At which strain along the line at right angles to a shortest lattice vector under uniaxial stress does the minimum direct gap of W2MoSe3S3 (single layer) come to 1.69 eV? The tolerance is 0.01 eV. To answer this, I ran PBEsol calculations in Quantum ESPRESSO 7.5. The calculations can only be done at -1.2, 0, +1.2 and +2.4 %.

I started at 0 %. This gives 1.75 eV.

The first result is too high. It is not yet clear which way to go. To find out, a run at -1.2 % follows. It gives 1.80 eV.

Following a straight line through the last two points, the target lies near +1.4 %. The next run is therefore at +1.2 %. It gives 1.69 eV.

This result is within the tolerance of the target. The search ends here.